Using GFN1-xTB in tblite, we look for the biaxial strain in the (100) plane that brings the mean nearest-neighbour distance of Al2Ga2SbAsP2 (Cm) to 2.4101 Å, allowing a tolerance of 0.0007 Å. It should be kept in mind that the calculations were restricted to -1.5, -1, -0.5 and 0 %.

A first calculation at -0.5 % gives a value of 2.4153 Å. The current value is too high, and the physics offers a clear guide here: stretching a crystal usually moves its atoms apart. Following this, the search turns to -1.5 %, where the value is 2.4057 Å. A straight line through the last two runs reaches the target at about -1.04 %. The nearest available setting is -1 %, which gives 2.4104 Å. The value falls within the tolerance, and the search stops here, having used three runs.